We want the strain along [0001] under uniaxial stress at which Sc4AlIn2N7 (R3m) has a band gap of 0.947 eV, to within 0.006 eV. The runs use PBE in VASP. The available settings are -1.5, -0.75, 0, +0.75 and +1.5 %. There are no runs at any other setting.

First run, at +1.5 %: 0.902 eV. We started at one end of the settings and landed too low. So the search continues on the only side left, with +0.75 %, giving 0.947 eV. That is close enough to 0.947 eV, within the tolerance, so the search ends after two runs.